We look for a crystal with a band gap of 4.674 eV, allowing 0.200 eV. There are 9 candidates, all crystals of space group C222. The calculations use PBE in CP2K, one candidate at a time. The structures come from an earlier relaxation with r2SCAN.

For every candidate, the mean atomic mass is already available:

\begin{tabular}{lr}
\hline
candidate & mean atomic mass (u) \\
\hline
Si3Sn9O16 & 50 \\
Si2SnO6 & 30 \\
AuSn8Sb & 127 \\
Zr3TaSi8 & 57 \\
Ti3TaSi8 & 46 \\
Si2CO6 & 18 \\
Si2GeO6 & 25 \\
GePb2O6 & 65 \\
Hf3TaSi8 & 78 \\
\hline
\end{tabular}

Earlier results for crystals of space group C222 show that a higher mean atomic mass mostly goes with a smaller band gap. We use this to choose.

First candidate: Zr3TaSi8. Result: 0.000 eV. That is too low. So a crystal with a lower mean atomic mass is next: Si2CO6, with 18 u. It gives 6.746 eV. A linear estimate from the last two results gives a mean atomic mass of about 30 u. The closest remaining candidate is Si2SnO6 (30 u). Its result is 3.511 eV. A straight line through the last two results puts the target at a mean atomic mass of about 26 u. Of those left, Si2GeO6 comes nearest, with 25 u. It gives 4.753 eV. The result meets 4.674 eV. This is the crystal we sought, found after four runs.